The band gap of Sr2HfTiO6 (I4/m) is to be brought to 2.61 eV, within 0.01 eV, by adjusting the biaxial strain in the (001) plane. Each run is a PBE calculation in VASP. Runs can be performed only at 0, +0.75, +1.5 and +2.25 %.

A first run at 0 % gives 2.65 eV. At the extreme setting used first, the value was too high. This leaves only the settings on one side to be tried. The run at +1.5 % gives 2.57 eV. Linear estimation from the last two runs suggests +0.75 %. Taking the nearest available setting, +0.75 %, one obtains 2.61 eV. The result meets the target within the tolerance, and the search stops here, after three runs.

All runs are summarised in the table below, in chronological order.

```
strain (%)  band gap (eV)
0                    2.65
1.5                  2.57
0.75                 2.61
```